The band gap of HfO2 (I4_1/amd) as a function of biaxial strain in the (001) plane: locating a target value

At what biaxial strain in the (001) plane does the band gap of HfO2 (I4_1/amd) reach 4.952 eV, to within 0.020 eV? We answer this with PBE calculations in CP2K 2026.2. Since calculations could be done at -3, -2, -1 and 0 % only, the question must be answered among these values.

At 0 %, the starting point, the result is 4.541 eV. Starting from the end of the range gave a value that was too low. That leaves settings on one side only. With −1 % the result is 4.684 eV. Fitting a straight line to the last two runs puts the target at about −2.9 %. We take −3 %, as close as we can get, and find 4.944 eV. This is within the tolerance, so the search ends here.